Finding the biaxial strain in the (001) plane that gives AlGa2SbAs2 (Cm) its desired mean nearest-neighbour distance

The aim here is to find the biaxial strain in the (001) plane at which AlGa2SbAs2 (Cm) attains a mean nearest-neighbour distance of 2.506 Å, to within 0.002 Å. The answer comes from calculations with PBEsol, run in GPAW. Within this study, a crystal can be computed at -2, -1, 0, +1 and +2 % only.

Starting at 0 % gives a value of 2.490 Å.
It is well established that stretching a crystal usually moves its atoms apart. As the current result was too low, the setting +2 % was the sensible next choice, and it returned 2.506 Å.
The value is acceptably close to 2.506 Å, and no further runs are required.